Calculations with PBEsol in VASP 6.6.1 are carried out at several settings of biaxial strain in the (0001) plane in order to determine where the in-plane stress of TiWSiC (R3m) reaches −3.05 GPa, within 0.60 GPa. Calculations are available only at the following settings: -2.4, -1.2, +1.2 and +2.4 %.

A first calculation is carried out at −2.4 %. It gives −5.93 GPa. At this stage the result is too low. It is known that more stretching needs more tensile stress. The search therefore moves to −1.2 %, where the calculated value is −2.76 GPa. The result matches the target within the tolerance, and the workflow stops after two runs. Interpolation between the calculated points places the exact value of −3.05 GPa at approximately −1.31 %.